Which of 9 crystals that contain beryllium has an elastic constant C12 of 46.45 GPa, within 0.80 GPa? The candidates are calculated one by one with LDA in Quantum ESPRESSO.

For each candidate, the mean nearest-neighbour distance has been obtained in earlier calculations. These values are as follows.

```
candidate	mean nearest-neighbour distance (Å)
MgBe2P2 (P-3m1)	2.2677
MgBe2N2 (P-3m1)	1.8317
MgBe2As2 (P-3m1)	2.3593
BeTe (zinc blende)	2.4065
BeHgS2 (R3m)	2.1709
BeSe (zinc blende)	2.2018
BeH2 (rutile)	1.5532
BeCd2Te2Se (P3m1)	2.5471
Be2TeSe (I-42d)	2.2641
```

Among crystals that contain beryllium, a larger mean nearest-neighbour distance has mostly gone with a lower elastic constant C12 in earlier results, and the search makes use of this.

The search begins with MgBe2N2, which gives 76.61 GPa.

Since the value is too high, a candidate with a larger mean nearest-neighbour distance follows, namely BeCd2Te2Se with 2.5471 Å. The calculation gives 42.08 GPa.

A straight line through the last two results puts the target at a mean nearest-neighbour distance of about 2.4566 Å. Of the remaining candidates, BeTe comes nearest (2.4065 Å), and it gives 43.24 GPa.

This is too low, so a crystal with a smaller mean nearest-neighbour distance is taken next: MgBe2As2, whose mean nearest-neighbour distance is 2.3593 Å. It gives 46.15 GPa.

This identifies the crystal sought, after four runs.